For Si2GeSn (Pm) I wanted the biaxial strain in the (010) plane at which the mean nearest-neighbour distance reaches 2.489 Å, within 0.003 Å. I searched for it with PBE calculations in the unnamed plane-wave code. The available settings are 0, +1.5, +3 and +4.5 %. No runs are possible between or beyond these values.

My first run was at 0 %. It gave 2.451 Å.

At this point the result was too low. It is known that stretching a crystal usually moves its atoms apart, and that told me which side to search on. The next setting was +3 %, with a result of 2.489 Å.

Since this lies within the tolerance, no further runs were needed. The search took two runs in total.